My aim was to find a crystal among 12 crystals of space group P4/mmm with a formation energy of -0.414 eV/atom, allowing a deviation of 0.100 eV/atom. Each candidate was calculated separately with SevenNet-l3i5 in SevenNet.

The table below lists the mean atomic mass of each candidate, which was already known.

| candidate | mean atomic mass (u) |
|---|---|
| HfV3N4 | 48 |
| Co7Ru | 64 |
| Ba2SrSn3O9 | 57 |
| CsInSn2O6 | 58 |
| Sr3Nb2SnO9 | 47 |
| AgRu | 104 |
| Sc2SnPbO6 | 51 |
| FeCo6Pt | 76 |
| Ca2AgGe | 65 |
| La6SnPb | 145 |
| Ca2TaAlO6 | 38 |
| Sc3TiAl2O9 | 25 |

Since earlier results for crystals of space group P4/mmm show that a higher mean atomic mass mostly means a higher formation energy, I used the mean atomic mass to decide where to look next.

My first calculation was for HfV3N4, with a result of -1.158 eV/atom.

Because the result was too low, I looked for a higher mean atomic mass and chose Ca2AgGe at 65 u. I got -0.471 eV/atom.

This crystal is the one I was looking for, so the search ended there.